Target: lattice parameter a of YB2 (P6/mmm) equal to 3.197 Å ± 0.005 Å, varying the share of Y replaced by Lu. Method: PET-OMAD-S, run in UPET. The set of permitted settings is restricted to 0, 33.3, 66.7 and 100 %.

At 0 % the calculation yields 3.273 Å.

With 66.7 %, the next run gives 3.199 Å. This setting was chosen because the first run, made at the outermost available setting, gave a value above the target, which leaves settings on one side only.

The result lies within the tolerance, so the search ends here.